### Finding the biaxial strain in the (0001) plane that gives BeO (wurtzite) the right minimum direct gap

This search looks for the biaxial strain in the (0001) plane that brings the minimum direct gap of BeO (wurtzite) to 10.52 eV, to within 0.01 eV, using G0W0@PBEsol in VASP. Before these calculations, the crystal structures had been relaxed with a different method, PBEsol. Because runs can only be performed at -1, -0.5, 0, +0.5 and +1 %, the question comes down to choosing among these settings.

The first run, at −1 %, gives 10.56 eV.

The search began at the edge of the range, where the result turned out too high. That narrowed the options to settings on one side only, and the following run, with 0 %, gives 10.37 eV.

The target lies between the results at −1 % and 0 %, so the next run is made at −0.5 %, which falls between the two. It gives 10.49 eV.

In the end no setting hits the mark. The neighbouring settings −1 % and −0.5 % give results that bracket the target of 10.52 eV, yet neither falls within the tolerance. The closer of the two is −0.5 %, at 10.49 eV, and a straight line between the two results would reach the target at roughly −0.71 %.

The following table brings all of the runs together, keeping the order in which they were done.

\begin{tabular}{lr}
\hline
strain (\%) & minimum direct gap (eV) \\
\hline
-1 & 10.56 \\
0 & 10.37 \\
-0.5 & 10.49 \\
\hline
\end{tabular}